The question was at which share of Sn replaced by Ge the band gap of Sn2Se3S (single layer) reached 0.445 eV, within 0.040 eV. I answered it with calculations using PBEsol in GPAW. The calculations could only be run at 0, 25, 50 and 100 %.

My first run was at 100 %. It gave 0.000 eV. The result from the first run, made at an end setting, was too low. Because no setting existed past that end, the search could only continue in one direction, and 25 % gave 0.468 eV. Since that was close enough to 0.445 eV, no further runs were needed.